To locate the biaxial strain in the (10-10) plane that brings the density of Li2AlGa2As (P3m1) to 3.83 g/cm³ (tolerance 0.02 g/cm³), we carried out a series of PET-OMat-S calculations with UPET 0.3.1. Calculations are available only at the following settings: -1.5, 0, +1.5 and +3 %.

We began at -1.5 %, which yields 3.93 g/cm³. Because stretching a crystal usually lowers its density, a value that is too high indicates on which side the target lies. The next run was therefore made at +1.5 % and yielded 3.78 g/cm³.

A linear estimate from the last two results places the target near +0.5 %. At the closest available setting, 0 %, we obtain 3.86 g/cm³. Neither 0 % nor +1.5 %, although adjacent and bracketing the target of 3.83 g/cm³, yields a result within the tolerance. The closest is obtained with 0 %, at 3.86 g/cm³. A linear estimate between the two results gives about +0.6 % for the point at which the target would be met.